Aim: find the pressure at which CrAgSeS (R3m) has a lattice parameter c of 20.6571 Å, within 0.0040 Å. Method: MACE-MPA-0, run in MACE. The available settings are 0, 1.5, 3 and 6 GPa, and no others.

Starting at 0 GPa, the value comes out at 20.7494 Å. The value so far is too high. Since pressure usually shortens the lattice parameters, the next setting is 1.5 GPa, on the side this points to. It gives 20.7000 Å.

The last two runs, joined by a straight line, point to about 2.8 GPa. The run is made at 3 GPa, the nearest setting, and gives 20.6635 Å. That moved towards the target without reaching it, so the next run goes further, to 6 GPa. It gives 20.6456 Å. No setting meets the tolerance. The target of 20.6571 Å lies between the results for 3 GPa and 6 GPa, which are neighbouring settings, but neither is close enough. The nearer is 3 GPa, at 20.6635 Å. A straight line between the two results reaches 20.6571 Å at about 4.1 GPa.